**Tuning the mean nearest-neighbour distance of ZrHfSnSe6 (P3m1) by biaxial strain in the (0001) plane**

We ask at which biaxial strain in the (0001) plane the mean nearest-neighbour distance of ZrHfSnSe6 (P3m1) reaches 2.709 Å, within 0.001 Å. PBE+D3(BJ) calculations in VASP answer this. Calculations are available only at -1, 0, +1 and +2 %.

Run one uses 0 % and gives 2.692 Å. The value so far is too low. Since stretching a crystal usually moves its atoms apart, the next run uses +1 %. It gives 2.700 Å. The last two runs suggest, by a straight line, about +2.1 %. The closest setting we can use is +2 %. It yields 2.709 Å. The target is reached within the tolerance. In total, three runs were made.

The table below lists all runs in the order in which they were made.

```
strain (%)  mean nearest-neighbour distance (Å)
0                                         2.692
1                                         2.700
2                                         2.709
```